### Finding the strain along [001] under uniaxial stress that gives ScAlN2 (Cm) a set minimum direct gap

We look for the strain along [001] under uniaxial stress that brings the minimum direct gap of ScAlN2 (Cm) to 2.617 eV, to within 0.050 eV, with PBE calculations run in VASP. The available settings are -3, -1.5, 0, +1.5 and +3 %, and no others.

The first run, at +1.5 %, gives 3.138 eV. That is too high, and one run does not show which way to go, so a second run follows at 0 %: 2.886 eV. A straight line through the last two results points to roughly −1.6 %. We take −1.5 %, the nearest setting available, and get 2.601 eV. That meets the target 2.617 eV within the tolerance. Search complete after three runs.